Screening crystals that contain manganese by degree of spin polarisation near the Fermi level

We look for a crystal among 17 crystals that contain manganese whose degree of spin polarisation near the Fermi level is 25 %, within 2 %. The degree of spin polarisation near the Fermi level is calculated with RPBE, using SIESTA, for one candidate after the other. Before these calculations, the structures had been relaxed with another method, PBE. The following table shows the known mean atomic mass of each candidate.

| candidate | structure | mean atomic mass (u) |
|---|---|---|
| MnZnPd2 | Pmmm | 83.29 |
| YMnAs2 | P4/nmm | 73.42 |
| MnFeNi6 | P4/mmm | 57.87 |
| MnSi | P2_13 | 41.51 |
| MnFePt2 | I-4m2 | 125.24 |
| MnFeNi3Pt3 | P-4m2 | 109.01 |
| CaMnSi | P4/nmm | 41.03 |
| MnNi2Sn | Heusler | 72.76 |
| MnFeCo2Ni4 | Pmm2 | 57.93 |
| MnCrO3 | R-3 | 30.99 |
| MnFe7N2 | P4/mmm | 47.39 |
| ZrMn2 | cubic Laves | 67.03 |
| Mn2CuAuAs2 | P-4m2 | 86.71 |
| MnCo2Ni | Pmm2 | 57.87 |
| Mn2In2N3Cl3 | P-6m2 | 48.79 |
| MnPt3 | Cu3Au type | 160.04 |
| Sc2Mn2N3Cl3 | P-6m2 | 34.82 |

Among crystals that contain manganese, earlier results suggest that the degree of spin polarisation near the Fermi level is mostly lower when the mean atomic mass is higher. The search makes use of this trend.

For MnSi, the first candidate, the calculated degree of spin polarisation near the Fermi level is 53 %. Since the result is above the target, we look for a higher mean atomic mass. MnZnPd2, at 83.29 u, gives 16 %. Drawing a straight line through the previous two points, the target should be near a mean atomic mass of 73.13 u. The nearest remaining candidate is YMnAs2, at 73.42 u, which gives 3 %. Against the rule of thumb, YMnAs2 took us further from the target. The mean atomic mass is clearly not the only factor, so the search continues. Since the result is below the target, we look for a lower mean atomic mass. MnFe7N2, at 47.39 u, gives 59 %. From a linear estimate, a mean atomic mass of about 63.19 u should hit the target. Of the remaining crystals, ZrMn2 is closest at 67.03 u, and its result is 46 %. That is too high. Moving to a higher mean atomic mass, we take MnNi2Sn, whose mean atomic mass is 72.76 u. Its result is 24 %. The search ends here, as this crystal matches what we were looking for.